## On the thickness of a film with (100) faces at which ZrSiS (P4/nmm) attains a prescribed mean nearest-neighbour distance

For ZrSiS (P4/nmm), the aim is a mean nearest-neighbour distance of 2.5750 Å, within 0.0010 Å, and the quantity to be varied is the thickness of a film with (100) faces. The calculations were carried out at the PBE level in CP2K. Calculations are, however, available only at 5.3, 8.9, 12.4 and 16 Å, so the answer must be drawn from these settings alone.

A first calculation at 8.9 Å produces 2.5684 Å.

As the value is below the target and the direction is not yet known, a second point is taken at 16 Å, giving 2.5785 Å.

The target lies between the results at 8.9 Å and 16 Å, so the next run is at 12.4 Å, between the two. It gives 2.5749 Å.

This agrees with the target of 2.5750 Å to within the tolerance, and the search ends after three runs.

All the runs discussed in this section are collected below, in order of execution.

\begin{tabular}{lr}
\hline
thickness (Å) & mean nearest-neighbour distance (Å) \\
\hline
8.9 & 2.5684 \\
16 & 2.5785 \\
12.4 & 2.5749 \\
\hline
\end{tabular}